At which strain along a shortest lattice vector under uniaxial stress does the band gap of Sn3PbO4 (single layer) reach 2.36 eV, within 0.01 eV? We answer this with LDA calculations in CP2K. Structural relaxation was done separately, with PBEsol. Runs can be performed at -1.2, 0, +1.2 and +2.4 %, but not at any intermediate setting.

Starting at 0 %, we obtain 2.42 eV.

Too high so far. To see which way to move, we add a run at +1.2 %, giving 2.38 eV.

Going further in the same direction, to +2.4 %, yields 2.36 eV.

This is within the tolerance, so the search ends here after three runs.